I ask at which biaxial strain in the (0001) plane the mean nearest-neighbour distance of LiAlO2 (R-3m) reaches 1.9480 Å, within 0.0030 Å, and answer it with PBEsol calculations in the unnamed code. I can only run calculations at the following settings: -2.4, -1.2, 0, +1.2 and +2.4 %.

I start at +2.4 % and obtain 1.9881 Å. The value so far is too high. Since stretching a crystal usually moves its atoms apart, I move to +1.2 %, which gives 1.9746 Å. From the last two runs, a straight line points to about −1.2 %. At −1.2 %, the nearest available setting, the result is 1.9481 Å. This meets the target of 1.9480 Å within the tolerance, so no further run is needed.